### Finding the biaxial strain in the (0001) plane that gives AlBiO3 (R3m) a chosen mean nearest-neighbour distance

The mean nearest-neighbour distance of AlBiO3 (R3m) is to be brought to 1.9392 Å, within 0.0010 Å, by varying the biaxial strain in the (0001) plane. Each run is a PBEsol calculation in GPAW. The accessible settings are limited to -1.5, 0, +1.5 and +3 %.

A first run at 0 % yields 1.9465 Å.

The result so far is too high. As stretching a crystal usually moves its atoms apart, the search moves to -1.5 %, which yields 1.9386 Å.

This lies within the tolerance of the target, so no further run is needed. Total: two runs.